The question addressed here is at which biaxial strain in the (0001) plane the effective hole mass of WS2 (R3m) comes to 0.64 mₑ, allowing a deviation of 0.01 mₑ. Calculations with vdW-DF-C09, run in SIESTA, are used to answer it. Calculations in this data set can be run only at -3.6, -2.4, -1.2 and 0 %, and no intermediate settings are available.

A first calculation at 0 % returns 0.61 mₑ.

The search began at one end of the settings, where the result turned out too low. Only one direction was left open after that, and the following run, at −2.4 %, gave 0.73 mₑ.

With the target enclosed by the runs at −2.4 % and 0 %, the search continues at −1.2 %, a setting between them, where the result is 0.66 mₑ.

No setting met the tolerance. −1.2 % and 0 % are neighbouring settings whose results lie on either side of the target of 0.64 mₑ, but neither comes close enough. The closer of the two is −1.2 %, with 0.66 mₑ, and a straight line between the two results reaches the target at about −0.7 %.